The question is at which pressure the volume per atom of GeSn2C (P-4m2) reaches 20.0 Å³, within 0.1 Å³. We answer it with LDA calculations in CP2K 2026.2. Only the settings 0, 1.5, 3 and 6 GPa can be used here, so any value in between has to be judged from these runs.

At 6 GPa, the result is 19.4 Å³. At this point the result is too low. It is known that pressure lowers the volume per atom. Following that, the next run uses 3 GPa, and the value there is 20.0 Å³. That result is close enough to the target, and the search ends.